Calculations with PBEsol in VASP 6.6.1 are used to find at which biaxial strain in the (001) plane the density of Zr3HfO8 (P-4m2) comes to 7.39 g/cm³, within 0.03 g/cm³. Only the settings -3, -1.5, 0, +1.5 and +3 % can be used.

The search begins at 0 %, which gives 7.29 g/cm³.

The value so far is too low. Since stretching a crystal usually lowers its density, the next setting is -3 %. It gives 7.62 g/cm³.

Drawing a straight line through the last two results gives about -0.9 %. At -1.5 %, the nearest setting, the result is 7.46 g/cm³.

Between -1.5 % and 0 % there is no further setting to try. Their results enclose 7.39 g/cm³, yet neither is within the tolerance. The closer one is -1.5 %, at 7.46 g/cm³. A linear estimate places the target near -0.9 %.